We want to find the strain along [0001] under uniaxial stress at which the Fermi velocity of NiCu (R-3m) reaches 3.58 ×10⁵ m/s, within 0.01 ×10⁵ m/s. To answer this, we run PBEsol calculations in VASP. For this question, results are available only for -1.5, 0, +1.5 and +3 %.

A first run at 0 % gives a value of 3.52 ×10⁵ m/s. The value is below the target. With only one run we cannot yet tell the direction, so we try +1.5 % next, which gives 3.56 ×10⁵ m/s.

That step helped, though not enough, so we continue to +3 %. The result there is 3.58 ×10⁵ m/s. That lies close enough to the target of 3.58 ×10⁵ m/s, and the search is complete after three runs.